One of 9 crystals of three elements is to be found whose density is 6.27 g/cm³, to within 0.20 g/cm³. PBE calculations in GPAW 26.7.0 treat one candidate at a time.

For all candidates, the mean atomic mass is already available:

```
candidate  structure  mean atomic mass (u)
Ti2SiC        Pmn2_1                    34
InTlTe2       I4/mcm                   144
Zr4Si3Ge        P2/m                    65
ScZr3N4        Pm-3m                    47
Li2PdH4       I4/mmm                    18
CeNi4Ge         Cmmm                    75
ZrTa3Si2      Pmc2_1                   115
Si3GeO8         P2/m                    24
ScIn3O6           R3                    49
```

Earlier results for crystals of three elements show that those with a higher mean atomic mass mostly have a higher density. This guides the choice.

The first candidate is CeNi4Ge. Its density comes out as 8.61 g/cm³. Since the value is too high, the next candidate has a lower mean atomic mass: Ti2SiC, with 34 u. Result: 4.56 g/cm³. Drawing a straight line through the last two results gives a mean atomic mass of about 51 u. The closest remaining crystal is ScIn3O6, at 49 u, with 6.27 g/cm³. The search is over: this is the crystal sought. Total: three runs.